**Finding the pressure that gives Al2GaCu2 (P3m1) a chosen density**

This record follows a search for the pressure that brings the density of Al2GaCu2 (P3m1) to 6.06 g/cm³, within 0.02 g/cm³. All runs used PBEsol in Quantum ESPRESSO 7.5. Calculations are available only at the following settings: 0, 2, 4, 6 and 8 GPa.

Starting at 2 GPa, we obtain 5.86 g/cm³. Given that the value is too low and that pressure raises the density, the appropriate next setting is 4 GPa. It yields 5.96 g/cm³.

Drawing a straight line through the last two results, we expect the target at about 6.0 GPa. The run at 6 GPa, the nearest setting we can use, gives 6.05 g/cm³. The result lies within the tolerance, and no further runs are needed.